The aim was to find the biaxial strain in the (001) plane at which the band gap of LaSF (P4/nmm) reached 1.142 eV, within 0.006 eV. Calculations with LDA in CP2K were used to answer this. Calculations could be carried out only at -0.5, 0, +0.5 and +1 %.

At 0 %, the first run gave 1.153 eV. As the value exceeded the target and one run could not show the direction, a second run was made at +0.5 %. It returned 1.184 eV. Since the last change went in the wrong direction, the next run was placed at -0.5 % instead. It gave 1.125 eV. The workflow stopped without success. Neither -0.5 % nor 0 %, adjacent among the available settings, gave a result within the tolerance, although the target of 1.142 eV lay between them. 0 % was the closer, giving 1.153 eV. A linear estimate put the matching setting at about -0.20 %.